At which thickness of a film with (100) faces does CdSb2 (Pna2_1) have a mean nearest-neighbour distance of 2.789 Å, within 0.001 Å? We answer this question with PET-OMAD-S calculations in UPET 0.3.1. Our runs are limited to the settings 5.7, 11.3, 17 and 22.7 Å.

We start at 11.3 Å and obtain 2.782 Å. This is too low, and one run does not show which way to move, so we make a second run at 17 Å. It gives 2.787 Å. We keep the direction of the last step and go further, to 22.7 Å, where we get 2.789 Å. The search stops here, with three runs in total, because this value matches 2.789 Å closely enough.